Dependence of the lattice parameter a of BaZrAl2O6 (P4/mmm) on pressure

The pressure at which the lattice parameter a of BaZrAl2O6 (P4/mmm) reaches 3.742 Å, within 0.005 Å, is sought by calculations with PBE in SIESTA 5.4.2. Only the settings 0, 2.5, 5 and 10 GPa are available for runs.

The first run, at 0 GPa, gives 3.786 Å. The value obtained so far is too high. Since pressure usually shortens the lattice parameters, 2.5 GPa was run next, and 3.770 Å was obtained.

A straight-line estimate through the last two points gives about 6.9 GPa. The nearest available setting is 5 GPa, and it yields 3.754 Å. The last step went the right way but not far enough, so 10 GPa, further on, is run next. It gives 3.727 Å. Between the adjacent settings 5 GPa and 10 GPa the result passes 3.742 Å, but neither run is within the tolerance. The search therefore ends with no setting found. 3.754 Å, for 5 GPa, is the closest value, and a straight line between the two results reaches 3.742 Å at about 7.2 GPa.